The goal is a bulk modulus of 115.9 GPa, within 4.0 GPa, among 12 crystals that contain tin. The candidates are calculated one by one with optB88-vdW in CP2K 2026.2.

Below is the volume per atom of every candidate as obtained in earlier calculations.

```
candidate              volume per atom (Å³)
ZrPdSn (half-Heusler)                 22.12
Si7Ge4Sn3 (Cm)                        24.56
CsSnICl2 (P4/mmm)                     40.16
GeSnN2 (R-3m)                         13.67
Cs2SnI6 (Fm-3m)                       45.42
SiSnC2 (P-4m2)                        13.26
Si2Ge3Sn (Imm2)                       24.47
SnPbTeS (P4/mmm)                      31.52
LuPd2Sn (Heusler)                     19.23
PtSnS4 (P-3m1)                        21.24
PtSnTe4 (P-3m1)                       29.59
SnIBr (P3m1)                          38.72
```

Earlier results for crystals that contain tin show that those with a larger volume per atom mostly have a lower bulk modulus, and this guides which candidate to try next. The search begins with SnPbTeS, at 42.8 GPa. Below target. The next choice is GeSnN2, with a smaller volume per atom of 13.67 Å³. Its result is 128.0 GPa. That is too high, so a crystal with a larger volume per atom is next: LuPd2Sn, whose volume per atom is 19.23 Å³. It gives 117.1 GPa. Since the result agrees with the target value, 115.9 GPa, within the tolerance, this is the crystal we wanted.